## Dependence of the lattice parameter c of TaN (WC type) on share of Ta replaced by Nb

Aim: to find the share of Ta replaced by Nb at which the lattice parameter c of TaN (WC type) reaches 2.877 Å, within 0.001 Å. Method: r2SCAN calculations in GPAW. The available settings are limited to 0, 33.3, 66.7 and 100 %, and each run uses one of these.

At 0 % the first result is 2.885 Å. The first run used an end setting of the range and its result was too high, so only settings on one side remain. The next is 33.3 %, which gives 2.881 Å. On a linear estimate the target lies at about 67 %. Of the settings available, 66.7 % is nearest. It gives 2.877 Å. The result agrees with the target of 2.877 Å to within the tolerance, so the search is complete after three runs.